The biaxial strain in the (0001) plane is sought at which Al2GaN3 (P3m1) has a band gap of 4.479 eV within 0.030 eV. Each run is a GLLB-SC calculation in GPAW. Before these calculations, each structure was relaxed with PBE. The accessible settings are limited to 0, +1, +2 and +3 %.

At 0 %, the first result is 4.580 eV.

With the first run at an extreme setting giving too high a value, the search can continue on one side only. It continues with +2 %, which gives 4.337 eV.

By a straight line through the last two results, the target lies at about +0.8 %. Run at the nearest setting, +1 %: 4.482 eV.

The result is within the tolerance, so the search stops here, after three runs.